Among 11 crystals of space group Pmm2, we look for one that reaches a shear modulus of 12 GPa, within 3 GPa, calculating each candidate with SevenNet-0+D3(BJ) in SevenNet.

The table below lists the mean nearest-neighbour distance of every candidate, taken from earlier calculations.

| candidate | mean nearest-neighbour distance (Å) |
|---|---|
| ThCa2HfBr12 | 2.87 |
| Al2SbAs | 2.53 |
| KLaHf2O6 | 2.19 |
| Zr2SeO3 | 2.13 |
| Ga4SbAsP2 | 2.41 |
| NaYSO | 2.34 |
| Ti2BrN2F | 2.10 |
| Sr2ZrHfO6 | 2.19 |
| NaLiMn2O4 | 2.02 |
| Ti2IBrN2 | 2.24 |
| KLiTa2O6 | 2.03 |

Among crystals of space group Pmm2, a larger mean nearest-neighbour distance mostly goes with a lower shear modulus, as earlier results show. The search uses this to choose its candidates.

1. A first calculation for Al2SbAs yields 22 GPa.
2. The result lies above the target. We therefore turn to ThCa2HfBr12, whose mean nearest-neighbour distance of 2.87 Å is larger, and obtain 10 GPa.

With this result, the search has found the crystal it needs.